# Finding the thickness of a film with (11-20) faces that gives KCaCO3F (P-6m2) a chosen ionisation energy

Which thickness of a film with (11-20) faces gives KCaCO3F (P-6m2) an ionisation energy of 5.70 eV? A deviation of up to 0.01 eV is accepted. The ionisation energy is calculated with PBE in the unnamed code. Only 5.2, 7.7, 10.3 and 12.9 Å are open to calculation.

A first calculation at 5.2 Å gives 5.57 eV. The value from the first run is too low. That run used an extreme setting, so every remaining setting lies on one side. We try 10.3 Å next and get 5.68 eV. The last step went the right way, but not far enough. We go further, to 12.9 Å, and get 5.70 eV. Close enough to the target of 5.70 eV. The search ends after three runs.